# Search among crystals that contain zirconium for a given formation energy

Sought among 9 crystals that contain zirconium: a formation energy of −1.37 eV/atom, within 0.10 eV/atom. Candidates are calculated one at a time with PBE in SIESTA.

Each candidate's mean nearest-neighbour distance is already known from earlier calculations:

```
candidate   structure  mean nearest-neighbour distance (Å)
ZrHfSe4        P2_1/c                                 2.65
ZrTiSe4         P-4m2                                 2.65
ZrNb2Ga9         C2/m                                 2.72
ZrAl2Ru3        P-3m1                                 2.63
SrZrSnPbO6     P4/mmm                                 2.24
BaZrHfSnO6       Fmm2                                 2.18
Ba3ZrTi2O9       Cmm2                                 2.13
ZrHfAl6          Cmcm                                 2.83
Zr2CN            Fmmm                                 2.31
```

The search is guided by earlier results for crystals that contain zirconium: where the mean nearest-neighbour distance is larger, the formation energy is mostly higher as well. For SrZrSnPbO6, the first candidate, formation energy is −2.41 eV/atom. Since the target is undershot, the next candidate is ZrAl2Ru3, whose mean nearest-neighbour distance is larger at 2.63 Å, and it returns −0.69 eV/atom. The result is too high, which points to a smaller mean nearest-neighbour distance. The next candidate is therefore Zr2CN, with a mean nearest-neighbour distance of 2.31 Å, and it gives −1.52 eV/atom. The results and the search rule point to a mean nearest-neighbour distance between 2.31 Å and 2.63 Å. No untried candidate falls inside that range, so the search stops here. The closest was Zr2CN, at −1.52 eV/atom.